Target: a volume per atom of 13.582 Å³ for ZrTi2Pb3O9 (Cm), within 0.010 Å³. I vary the biaxial strain in the (001) plane and calculate with PET-MAD-S 1.6, using UPET. I can only run the calculation at -0.5, 0, +0.5 and +1 %.

The first run, at 0 %, gives 13.389 Å³.

I need to correct a value that is too low. Given that stretching a crystal usually gives it more volume, the setting to try is +0.5 %. It yields 13.479 Å³.

Drawing a straight line through the last two results, I expect the target at about +1.07 %. At +1 %, the nearest setting, the result is 13.577 Å³.

That is within the tolerance, so I stop here.

For reference, I list the runs above in chronological order.

```
strain (%),volume per atom (Å³)
0,13.389
0.5,13.479
1,13.577
```